At which biaxial strain in the (001) plane does the strain normal to the plane of MnNiO2 (P2/m) come to -1.0 %, within 0.2 %? This is determined with rigid-ion Morse in LAMMPS. Runs exist for -3, -1.5, +1.5 and +3 % and for no other setting.

Starting at -1.5 %, the result is 1.1 %. As a crystal that is stretched in a plane usually gets thinner across it and the result so far is too high, the search moves to +1.5 %, giving -1.0 %. This is within tolerance of the target, and the search ends.